A crystal with a wanted band gap among crystals of space group R-3m that contain sulfur

Using FLEUR MaX-R8.1 and LDA, the band gap of 8 crystals of space group R-3m that contain sulfur is calculated candidate by candidate until one reaches 1.242 eV within 0.040 eV. These values were computed on structures relaxed beforehand with r2SCAN+rVV10.

For every candidate, the mean atomic mass is known in advance:

| candidate | mean atomic mass (u) |
|---|---|
| Pb4Sb2Te2S5 | 114.45 |
| Bi2Te2S | 141.04 |
| Pb4As2Te2S5 | 107.24 |
| HfS2 | 80.87 |
| BS | 21.44 |
| InS | 73.44 |
| AlS | 29.52 |
| MoS2 | 53.36 |

Among crystals of space group R-3m that contain sulfur, earlier results show that the band gap is mostly smaller where the mean atomic mass is higher. This rule guides the search.

The first candidate is HfS2, whose band gap comes out as 0.943 eV. Too low, then. Next is InS, whose mean atomic mass of 73.44 u is lower, and it yields 0.537 eV. Contrary to expectation, InS takes us further from the target, a sign that mean atomic mass is not all that counts. We continue searching. As the value falls short of the target, the next candidate should have a lower mean atomic mass. This is AlS, at 29.52 u, which gives 1.253 eV. That result matches the target of 1.242 eV, and the search stops after three runs.